Using UPET 0.3.1 and PET-OMat-S+D3(BJ), we sought the biaxial strain in the (0001) plane at which the mean nearest-neighbour distance of Li2NbBiO6 (R-3) comes to 1.9695 Å, with a tolerance of 0.0020 Å. We can run at 0, +0.8, +1.6 and +2.4 % and at no other setting.

The first run, at +2.4 %, gives 1.9829 Å. The value so far is too high. Since stretching a crystal usually moves its atoms apart, the next setting is +0.8 %, which gives 1.9664 Å. The target lies between the results at +0.8 % and +2.4 %, so the next run is at +1.6 %. It gives 1.9752 Å. Neither +0.8 % nor +1.6 %, which are neighbours among the available settings, gives a result within tolerance, although 1.9695 Å lies between the two. The nearest result is 1.9664 Å, from +0.8 %. Interpolating linearly gives about +1.08 %.